We search 10 crystals of the CsCl type for a maximum zone-centre phonon frequency without LO shift of 104.7 cm⁻¹, allowing 9.0 cm⁻¹. The candidates are calculated one after another with PBEsol+U, using VASP.

From earlier calculations we know the volume per atom of each candidate. These values are collected below.

| candidate | volume per atom (Å³) |
|---|---|
| ScAl | 18.728 |
| GdAg | 23.535 |
| MgCd | 20.587 |
| CdAg | 18.171 |
| TiAl | 15.721 |
| LaAg | 26.390 |
| LiAg | 14.897 |
| MgSc | 22.630 |
| ScAg | 19.387 |
| MnAl | 12.373 |

Among crystals of the CsCl type, a larger volume per atom mostly goes with a lower maximum zone-centre phonon frequency without LO shift, according to earlier results. We use this to choose the next candidate.

The first candidate is ScAl, with a maximum zone-centre phonon frequency without LO shift of 290.5 cm⁻¹. This is too high, so the next candidate should have a larger volume per atom: LaAg, with 26.390 Å³. It gives 104.0 cm⁻¹. No further crystals need to be checked, since this one is within the tolerance of the target.